## Finding a crystal with a given band gap among crystals that contain antimony

This search runs through 10 crystals that contain antimony, one calculation at a time, until one has a band gap of 0.44 eV, within 0.10 eV. All calculations use mBJ in VASP 6.6.1. Before these calculations, each structure was relaxed with another method, r2SCAN.

The mean atomic mass of every candidate is already known and is listed in the table below.

```json
[
  {"candidate": "SrCaGaSbO6 (I-4)", "mean atomic mass (u)": 42},
  {"candidate": "Ga5InSb4As2 (Cm)", "mean atomic mass (u)": 92},
  {"candidate": "InSb (zinc blende)", "mean atomic mass (u)": 118},
  {"candidate": "K2CuSbCl6 (Fm-3m)", "mean atomic mass (u)": 48},
  {"candidate": "Na2BiSbO6 (R3)", "mean atomic mass (u)": 47},
  {"candidate": "LaSc2SbO6 (R32)", "mean atomic mass (u)": 45},
  {"candidate": "AlGa3SbAs3 (Cm)", "mean atomic mass (u)": 73},
  {"candidate": "Li2BiSbTe4 (Pmma)", "mean atomic mass (u)": 107},
  {"candidate": "Al6Sb2As3P (Pm)", "mean atomic mass (u)": 55},
  {"candidate": "RuSb2 (Pnnm)", "mean atomic mass (u)": 115}
]
```

The choice of candidates is guided by what earlier results show for crystals that contain antimony: a higher mean atomic mass usually comes with a smaller band gap. Starting with Al6Sb2As3P, we find a band gap of 1.41 eV. The result is above the target. Turning to a crystal with a higher mean atomic mass, we pick AlGa3SbAs3 (73 u) and get 1.18 eV. Too high, so we move to a higher mean atomic mass. The choice is Ga5InSb4As2, whose mean atomic mass is 92 u, and its result is 0.43 eV. This is close enough to the target of 0.44 eV, so this crystal is the one the search was looking for, found after three runs.